The question: at which biaxial strain in the (10-10) plane does the in-plane stress of TaNbMoP3 (R3) reach -6.212 GPa, within 0.700 GPa? Calculations with PBEsol in VASP 6.6.1 answer it. Runs are available only at -1.6, -0.8, +0.8 and +1.6 %.

First run: at +1.6 %, the result is 6.646 GPa.

At this point the value is too high. A known fact helps here: more stretching needs more tensile stress. It points the search toward -0.8 %. The value for -0.8 % is -3.304 GPa.

Fitting a straight line to the last two runs gives about -1.50 %. So the next run is at -1.6 %. It gives -6.626 GPa.

The target was -6.212 GPa. This result lies within the tolerance, so we stop after three runs.